The aim was to identify, among 12 crystals that contain silicon, a crystal whose minimum direct gap equals 4.3 eV to within 0.2 eV. Calculations at the SCAN level were run with GPAW 26.7.0 for one candidate at a time. Structural relaxation had been performed with r2SCAN before the calculations reported here. The table below gives the previously known mean atomic mass of each candidate.

| candidate | structure | mean atomic mass (u) |
|---|---|---|
| CrSi2 | P6_422 | 36.1 |
| SiGe | wurtzite | 50.4 |
| Si3Ge | Pmn2_1 | 39.2 |
| Si3GeO8 | P3m1 | 23.7 |
| TiSiN2O | Cc | 24.0 |
| SiGe3 | P3m1 | 61.5 |
| SiSn3O8 | Immm | 42.7 |
| Si3SnO8 | Fmm2 | 27.6 |
| Hf2Si2SO7 | Cm | 46.4 |
| Si3Ge | P-4m2 | 39.2 |
| HfSi3O8 | P3m1 | 32.6 |
| Mg2SiSnN4 | C2 | 31.4 |

For crystals that contain silicon, it was found earlier that the minimum direct gap is mostly smaller where the mean atomic mass is higher. This trend is used in selecting candidates.

For SiGe3, calculated first, the result was 0.2 eV. A result below the target was obtained, so CrSi2 was selected, having a lower mean atomic mass of 36.1 u. The calculation gave 0.8 eV. Since the last result was too low, a candidate with a lower mean atomic mass was taken. For Si3GeO8 (23.7 u), 5.5 eV was obtained. A linear estimate from the last two results indicated a mean atomic mass of about 26.9 u. The nearest remaining candidate, Si3SnO8 (27.6 u), yielded 4.2 eV. This crystal meets the tolerance and is recorded as the result of the search, which required four runs.